Target: a volume per atom of 14.642 Å³ ± 0.030 Å³ for Pd2Pt2Si3Ge (Pm), by adjusting the biaxial strain in the (001) plane. Calculations: PET-OMAD-S, UPET. Runs are restricted to -4.5, -3, -1.5 and 0 %, and no other settings can be requested.

A first run at 0 % yields 15.033 Å³.
The value so far is too high. Since stretching a crystal usually gives it more volume, the next setting is -1.5 %, which gives 14.833 Å³.
A straight line through the two latest runs hits the target near -2.9 %, so the next run is at -3 %. It gives 14.641 Å³.
This matches the target of 14.642 Å³ within tolerance. The search stops after three runs.

Below is the full list of runs described above, in chronological order.

| strain (%) | volume per atom (Å³) |
|---|---|
| 0 | 15.033 |
| -1.5 | 14.833 |
| -3 | 14.641 |